# Selecting a crystal with a prescribed formation energy from crystals that contain nickel

To find a formation energy of −1.896 eV/atom within 0.090 eV/atom among 13 crystals that contain nickel, the candidates are calculated one by one with PBE+U in VASP 6.6.1.

For all candidates, the mean atomic mass is already available, as listed below.

<table>
<tr><th>candidate</th><th>structure</th><th>mean atomic mass (u)</th></tr>
<tr><td>SrNiSi2O6</td><td>C2/c</td><td>29.8</td></tr>
<tr><td>VNi2BiO6</td><td>Cmcm</td><td>47.3</td></tr>
<tr><td>Ni2AgSbO4</td><td>P4/nmm</td><td>51.4</td></tr>
<tr><td>Ti2NiP2O10</td><td>P2_1/c</td><td>25.1</td></tr>
<tr><td>BaScNiF7</td><td>C2/c</td><td>37.4</td></tr>
<tr><td>Li2TmNiO4</td><td>P3_121</td><td>38.2</td></tr>
<tr><td>Ni3AgO4</td><td>Fm-3m</td><td>43.5</td></tr>
<tr><td>CoNiAg2F7</td><td>C2/m</td><td>42.4</td></tr>
<tr><td>Eu2NiSi12</td><td>P4/nbm</td><td>46.6</td></tr>
<tr><td>VNiMoO7</td><td>P-1</td><td>31.8</td></tr>
<tr><td>Rb2Zn2Ni4O7</td><td>P4_2/mnm</td><td>43.2</td></tr>
<tr><td>Ba3NiOs2O9</td><td>P6_3/mmc</td><td>66.3</td></tr>
<tr><td>LiNiGeO4</td><td>Cmcm</td><td>28.9</td></tr>
</table>

Earlier results for crystals that contain nickel show that those with a higher mean atomic mass mostly have a higher formation energy. This guides the choice of candidates.

The calculation for SrNiSi2O6, taken first, yields −2.941 eV/atom. Too low a value calls for a higher mean atomic mass, so CoNiAg2F7 (42.4 u) follows. It gives −1.907 eV/atom. This crystal fulfils the condition, which concludes the search.